### Target minimum optical phonon frequency in crystals of the Cu3Au type

Among 11 crystals of the Cu3Au type, one with a minimum optical phonon frequency of 86 cm⁻¹, within 4 cm⁻¹, is sought. The minimum optical phonon frequency is obtained with PET-OMat-S in UPET, one candidate per run. Earlier calculations provide the mean nearest-neighbour distance of all candidates. They are collected in the table below.

| candidate | mean nearest-neighbour distance (Å) |
|---|---|
| Zr3Ag | 3.12 |
| TaRh3 | 2.75 |
| YNi3 | 2.72 |
| TiCo3 | 2.53 |
| CuAu3 | 2.86 |
| V3Pd | 2.71 |
| NiAg3 | 2.83 |
| TaPt3 | 2.82 |
| TiPt3 | 2.79 |
| Mn3Si | 2.55 |
| LuGa3 | 2.99 |

The candidates are crystals of the Cu3Au type. For such crystals of the Cu3Au type, earlier results link a larger mean nearest-neighbour distance with a lower minimum optical phonon frequency in most cases. The choice relies on this link. For the first candidate, Mn3Si, the minimum optical phonon frequency comes out as 239 cm⁻¹. Since the value is above the target, a crystal with a larger mean nearest-neighbour distance is chosen next. This is LuGa3 (2.99 Å), which gives 84 cm⁻¹. The result matches the target of 86 cm⁻¹ within the tolerance, so this crystal is the one sought.